# Crystals of three elements with a specified effective electron mass

The task is to find, among 14 crystals of three elements, one with an effective electron mass within 0.020 mₑ of 0.218 mₑ. Each candidate requires a separate WC calculation in FLEUR MaX-R8.1. Structures: relaxed with PBE prior to these calculations.

For each candidate, the band gap is available from earlier calculations. The values are these:

<table>
<tr><th>candidate</th><th>band gap (eV)</th></tr>
<tr><td>MgAgF3 (cubic perovskite)</td><td>1.9</td></tr>
<tr><td>K2NaCl3 (I4/mmm)</td><td>4.8</td></tr>
<tr><td>Sr4Sb2O (I4/mmm)</td><td>1.0</td></tr>
<tr><td>ZnCdTe2 (P3m1)</td><td>0.5</td></tr>
<tr><td>Sc2CdO4 (spinel)</td><td>2.7</td></tr>
<tr><td>Ca2PI (R-3m)</td><td>1.6</td></tr>
<tr><td>Al2TlP3 (I-4m2)</td><td>0.9</td></tr>
<tr><td>Al2GaP3 (P3m1)</td><td>1.5</td></tr>
<tr><td>Li2HCl (P4/mbm)</td><td>2.6</td></tr>
<tr><td>Pb2SbCl (P3m1)</td><td>0.4</td></tr>
<tr><td>K4SnS4 (P-43m)</td><td>1.8</td></tr>
<tr><td>LiYTe2 (R3m)</td><td>1.5</td></tr>
<tr><td>SiPbO3 (cubic perovskite)</td><td>1.3</td></tr>
<tr><td>BaSrO2 (R-3m)</td><td>2.6</td></tr>
</table>

Rule from earlier results, limited to crystals of three elements: a larger band gap mostly goes with a larger effective electron mass. This rule guides the choice. The first run, on Li2HCl, yields 0.459 mₑ. Since the value lies above the target, MgAgF3 is chosen for its smaller band gap of 1.9 eV. It yields 0.439 mₑ. The value is above the target, which calls for a smaller band gap. Al2GaP3, at 1.5 eV, gives 0.343 mₑ. A straight line through the last two results puts the target at a band gap of about 1.0 eV. Of the crystals left, Sr4Sb2O comes nearest, with 1.0 eV, and gives 0.218 mₑ. This crystal is the one sought, and the search ends after four runs.